Which share of P replaced by Ge gives Al2PN (R3m) a lattice parameter a of 3.4806 Å, allowing 0.0030 Å? The answer comes from calculations with PBE, run in VASP. Runs can only be done at 0, 7.69, 14.29 and 25 %. Nothing in between is available.

We start at 14.29 % and obtain 3.4402 Å. With the value too low and no trend from one run, the next calculation at 25 % gives 3.4280 Å. Wrong direction: the next setting is 7.69 %, on the opposite side, and it yields 3.4481 Å. Not far enough yet, so the search moves on to 0 %, which gives 3.4813 Å. The target of 3.4806 Å is met within the tolerance, and the search finishes after four runs.